## Finding a crystal with a given electron affinity among films that contain magnesium

The question was which of 8 films that contain magnesium reaches an electron affinity of 0.88 eV within 0.06 eV, and we answered it by calculating one candidate at a time with PBE+D3(BJ) in CP2K. We took structures that had already been relaxed with PBE.

The band gap of every candidate is available from earlier calculations and is collected here.

```
candidate	crystal structure	film	band gap (eV)
Mg2ZnO3(010)	C2/m	13.6 Å	1.530
MgGeO3(001)	C2/c	5.1 Å	2.602
MgZn2O3(11-20)	P3m1	9.8 Å	1.540
Mg3Zn2O5(010)	Immm	4.3 Å	2.272
BaMgC2O6(11-20)	R-3m	5.1 Å	3.931
MgSiO3(0001)	R-3	13.7 Å	4.428
MgZnO2(11-20)	P3m1	9.9 Å	2.059
MgSiN2(010)	Pna2_1	6.5 Å	2.675
```

Earlier results for films that contain magnesium show that those with a larger band gap mostly have a smaller electron affinity, which guides the choice among these candidates.

The first candidate is MgZn2O3(11-20), whose electron affinity comes out as 4.15 eV. This is too high, so we turned to a crystal with a larger band gap: MgSiO3(0001), whose band gap is 4.428 eV, gives 0.84 eV. The result falls within the tolerance, so this is the crystal the search was looking for.